Finding the biaxial strain in the (001) plane that gives Sr2SnO4 (I4/mmm) a target minimum direct gap

We want the minimum direct gap of Sr2SnO4 (I4/mmm) to come to 2.990 eV, give or take 0.010 eV, and we look for the biaxial strain in the (001) plane that does this. Each run is a PBE calculation in Quantum ESPRESSO 7.5. Keep in mind that runs are possible only at -1.5, -0.75, 0, +0.75 and +1.5 %.

Our first calculation is at 0 %. It gives 2.920 eV.

That is too low, and from a single run we cannot tell which way to go. A second run at −0.75 % gives 2.983 eV. Since this lies within the tolerance, we stop here.